Calculations with r2SCAN in VASP are carried out on 13 crystals that contain thallium, one at a time, to find one with a mean nearest-neighbour distance of 2.23 Å, within 0.04 Å. The known values of mean atomic mass for the candidates are given below.

```json
[
  {"candidate": "TlAgS (Pnma)", "mean atomic mass (u)": 114.8},
  {"candidate": "BaTl2 (P6/mmm)", "mean atomic mass (u)": 182.0},
  {"candidate": "Ga3TlS4 (I422)", "mean atomic mass (u)": 67.7},
  {"candidate": "TlBr (Cmcm)", "mean atomic mass (u)": 142.1},
  {"candidate": "CaTlBr3 (cubic perovskite)", "mean atomic mass (u)": 96.8},
  {"candidate": "KTlPb2I6 (Amm2)", "mean atomic mass (u)": 141.9},
  {"candidate": "TlBi2 (P6/mmm)", "mean atomic mass (u)": 207.4},
  {"candidate": "InTlTe2 (I4/mcm)", "mean atomic mass (u)": 143.6},
  {"candidate": "TlO (I4/mmm)", "mean atomic mass (u)": 110.2},
  {"candidate": "GaIn3Tl4Se8 (P-42m)", "mean atomic mass (u)": 116.5},
  {"candidate": "Tl2SeBr6 (Fm-3m)", "mean atomic mass (u)": 107.5},
  {"candidate": "TlBiTe2 (R-3m)", "mean atomic mass (u)": 167.1},
  {"candidate": "NaTl2RhF6 (Fm-3m)", "mean atomic mass (u)": 64.9}
]
```

Earlier results for crystals that contain thallium show that those with a higher mean atomic mass mostly have a larger mean nearest-neighbour distance. This relation is used to guide the choice of candidates.

Starting with KTlPb2I6, the result obtained is 3.29 Å. The value lies above the target. The search therefore moves to NaTl2RhF6, whose mean atomic mass of 64.9 u is lower, and obtains 2.22 Å. This is the crystal that was sought, and the search concludes here.